### Finding the share of Sn replaced by Pb that gives Si3Ge2Sn3C4 (Cm) a chosen lattice parameter c

At which share of Sn replaced by Pb does the lattice parameter c of Si3Ge2Sn3C4 (Cm) come to 6.3386 Å, within 0.0200 Å? We answer this with PBEsol calculations in VASP. We can run the calculation at 0, 33.3, 66.7 and 100 %, and at no other setting.

We start at 33.3 %. The result is 6.4057 Å.

The result exceeds the target. We need a second point to see the trend. At 100 %, the value is 6.6880 Å.

This moved away from the target. We turn around and try 0 %. The value is 6.3357 Å.

This matches the target of 6.3386 Å within the tolerance. The search ends after three runs.

Interpolated between runs, the exact target of 6.3386 Å lies near 1.4 %.